Matching a wanted electron affinity within films with (11-20) faces

We search 11 films with (11-20) faces for an electron affinity of 3.871 eV, within 0.050 eV. Each candidate is calculated in turn with revPBE in SIESTA. These calculations start from structures relaxed beforehand with PBEsol.

Earlier calculations give the band gap of each candidate. The table lists these values.

| candidate | crystal structure | film | band gap (eV) |
|---|---|---|---|
| Si5Sn(11-20) | P3m1 | 7.9 Å, H-capped | 1.3 |
| MoSi3C4(11-20) | P3m1 | 6.2 Å | 0.2 |
| CaFeSO(11-20) | P6_3mc | 3.7 Å | 0.5 |
| ZrZnO3(11-20) | R3c | 10.6 Å | 3.4 |
| GeTe(11-20) | R3m | 12.5 Å | 0.6 |
| Tl3AsSe3(11-20) | R3m | 14.6 Å | 1.0 |
| Hf2SN2(11-20) | P6_3/mmc | 5.3 Å | 1.4 |
| AgInTe2(11-20) | R3m | 8.8 Å | 0.2 |
| HgCdSe2(11-20) | P3m1 | 6.5 Å | 1.7 |
| GaAlN2(11-20) | P3m1 | 9.4 Å | 2.5 |
| InCuO2(11-20) | R-3m | 6.6 Å | 0.4 |

The choice follows a trend seen in earlier results for films with (11-20) faces. Those with a larger band gap mostly have a smaller electron affinity.

First comes Hf2SN2(11-20). Its result is 4.544 eV. Since the result is too high, GaAlN2(11-20) comes next. Its band gap of 2.5 eV is larger. The calculation gives 3.127 eV. The last two results define a straight line. It meets the target at a band gap of about 1.9 eV. HgCdSe2(11-20), at 1.7 eV, is nearest among those left. It yields 3.860 eV. The crystal matches the target within the tolerance. The search ends.